Our target is a density of 5.06 g/cm³ for Al2Ga2GeO8 (C2/m), with a tolerance of 0.01 g/cm³. The setting we vary is the pressure, and each run uses PBEsol in VASP. Runs are limited to 0, 1.5, 3 and 6 GPa, and no other setting can be chosen.

We start at 0 GPa and obtain 4.87 g/cm³.

The next run uses 1.5 GPa. It was chosen because the value so far is too low and because pressure raises the density. The result is 4.92 g/cm³.

Fitting a straight line to the last two runs places the target at about 5.7 GPa. We take 6 GPa, the nearest available setting, which yields 5.06 g/cm³.

That is close enough to 5.06 g/cm³ to fall within the tolerance, and the search stops after three runs.